This section looks for one among 13 crystals of space group R-3m with a formation energy of -2.676 eV/atom, within 0.100 eV/atom. Candidates are calculated one at a time with SevenNet-0+D3(BJ) in SevenNet. The table lists each candidate with its mean atomic mass, which is already known.

```
candidate   mean atomic mass (u)
KNa4CuSb2                   54.8
CsNaF2                      48.5
BiSbTeSe2                  123.3
Sc4AlN5                     27.7
TiSiO4                      23.3
KNa4AgSb2                   60.3
KNa4AuSb2                   71.4
MgSiN2                      20.1
ZrGeO4                      38.0
KNaF2                       25.0
LaY3Zr4O14                  45.2
CdCl2                       61.1
La3YZr4O14                  49.8
```

Earlier work on crystals of space group R-3m gives a rule. A higher mean atomic mass mostly means a higher formation energy. The search follows this rule.

The search starts with Sc4AlN5. It gives -1.947 eV/atom. The value is too high. So the search moves to a lower mean atomic mass. The next candidate is TiSiO4 (23.3 u), which gives -2.825 eV/atom. This lies below the target. A crystal with a higher mean atomic mass is tried next: KNaF2, at 25.0 u. The result is -2.765 eV/atom. That matches the target. No further crystal needs to be checked.